## Screening crystals of space group P-4m2 by formation energy

Calculations with mBEEF in VASP are used to find which of 13 crystals of space group P-4m2 reaches a formation energy of -0.61 eV/atom, within 0.06 eV/atom. We go through the candidates one by one.

The volume per atom of each candidate has been calculated before. These results are collected below.

| candidate | volume per atom (Å³) |
|---|---|
| TaAl2W5 | 15.2 |
| Ge3Sn | 26.1 |
| GaAlP2 | 20.4 |
| NbAl2W5 | 15.2 |
| Al2CS | 15.1 |
| Ge3Pb | 27.1 |
| Al2W5Mo | 14.9 |
| SiGe3 | 21.8 |
| TiAl2W5 | 15.0 |
| InBN2 | 10.0 |
| Na4InBH8Cl2O8 | 11.6 |
| Be4Te3Se | 21.0 |
| Al2CO | 11.0 |

For crystals of space group P-4m2, earlier results suggest a pattern. Where the volume per atom is larger, the formation energy is mostly higher as well. We let this guide the search.

Our first calculation is for Ge3Sn. The formation energy is 0.06 eV/atom. That is too high, so next we pick a crystal with a smaller volume per atom: GaAlP2, at 20.4 Å³. It gives -0.61 eV/atom. This is within the tolerance of the target, so this crystal is the one we were looking for.